We have 11 crystals that contain hafnium and want one whose formation energy is −3.662 eV/atom, give or take 0.100 eV/atom. The formation energy is calculated with LDA in GPAW, one candidate at a time. We already have the mean nearest-neighbour distance for all candidates from earlier work, as follows.

```
candidate  structure  mean nearest-neighbour distance (Å)
HfAg3C         Pm-3m                               2.2995
Hf2Cu         I4/mmm                               2.7724
Hf3TiO8         Immm                               1.9948
HfTi2VO8          P2                               1.9046
HfTiPb2O6     P4/mmm                               2.1199
HfNbB4        P6/mmm                               2.0031
Hf2TiC3        P-3m1                               2.2291
HfSiN2O           Cc                               1.7199
HfTiO4        P2_1/c                               1.9550
HfPbO3           R3m                               2.0874
HfGeSn2O8       Cmm2                               1.9552
```

Earlier results for crystals that contain hafnium show that those with a larger mean nearest-neighbour distance mostly have a higher formation energy. We use this to guide the choice.

1. Our first calculation, for HfPbO3, gives −2.834 eV/atom.
2. The value is too high, so we went for HfTiO4, which has a smaller mean nearest-neighbour distance of 1.9550 Å. It gives −3.586 eV/atom.

So this is the crystal we were looking for, and the search ends after two runs.